This search covers 12 crystals that contain iron. The target density of states near the Fermi level is 0.7 states/eV per atom, within 0.1 states/eV per atom. Candidates are calculated one after the other with PBEsol in VASP. Table: mean nearest-neighbour distance for each candidate, from earlier calculations.

\begin{tabular}{lrr}
\hline
candidate & structure & mean nearest-neighbour distance (Å) \\
\hline
MnFe2Ni5 & C222 & 2.446 \\
Fe3W & Cu3Au type & 2.525 \\
LaFe2P2 & I4/mmm & 2.367 \\
FeMoB & P-62m & 2.218 \\
FeCo2Pt & P2/m & 2.556 \\
FeBiI & Pmn2\_1 & 2.615 \\
FeNiPt2 & Pmmm & 2.627 \\
Fe4Co5Pt & Cmmm & 2.394 \\
FeNi3Pt4 & P4mm & 2.568 \\
Sr2CaFeO4 & Pmmm & 2.115 \\
Fe2Co5Ni2Si & P4/mmm & 2.380 \\
FeCo2Ni2Pt3 & P4mm & 2.540 \\
\hline
\end{tabular}

Earlier data on crystals that contain iron: mean nearest-neighbour distance and density of states near the Fermi level mostly rise together. So a larger mean nearest-neighbour distance points to a higher density of states near the Fermi level. This guides the selection. Run 1 is for FeCo2Ni2Pt3. It gives 1.3 states/eV per atom. Too high. So the next candidate has a smaller mean nearest-neighbour distance. This is FeMoB, at 2.218 Å. Result: 0.5 states/eV per atom. Below the target. Next candidate: LaFe2P2, with a larger mean nearest-neighbour distance of 2.367 Å. Result: 0.7 states/eV per atom. It meets the target of 0.7 states/eV per atom within the tolerance. The search stops after three runs.